We look for the biaxial strain in the (100) plane that brings the density of NiPtSi2 (Pmn2_1) to 9.387 g/cm³ (tolerance 0.009 g/cm³), calculating with MACE-MPA-0 in MACE. Calculations can be done at -1.6, -0.8, 0, +0.8 and +1.6 % and at no other setting.

Run one is at 0 % and yields 9.324 g/cm³. We are too low at the moment. Since stretching a crystal usually lowers its density, −1.6 % is the sensible next step. It comes out at 9.415 g/cm³. Going by a straight line through the last two results, the target should be near −1.11 %. At −0.8 %, the nearest setting, we get 9.370 g/cm³. The search ends without a match. The target of 9.387 g/cm³ falls between the results for −1.6 % and −0.8 %, two neighbouring settings, and neither result is close enough. −0.8 % comes nearest with 9.370 g/cm³. Interpolating linearly puts the target at about −1.10 %.